Finding the biaxial strain in the (010) plane that gives SiGeSn2O8 (Cmmm) a prescribed minimum direct gap

Calculations with PBE in PySCF are used to determine the biaxial strain in the (010) plane at which the minimum direct gap of SiGeSn2O8 (Cmmm) equals 1.403 eV, within 0.020 eV. The calculations were performed on structures previously relaxed with PBEsol. Only a limited set of settings is available for the calculations, namely -1.5, -1, -0.5 and 0 %.

First, the calculation is carried out at 0 %. The result is 1.283 eV. The first run was made at the extreme setting, and the value obtained is too low. Only settings on one side remain, so -1 % is taken next. It gives 1.540 eV.

A straight-line estimate from the last two runs gives approximately -0.47 %. The nearest possible setting, -0.5 %, is taken, and a value of 1.411 eV results. The result agrees with the target within the tolerance, so the search is stopped after three runs.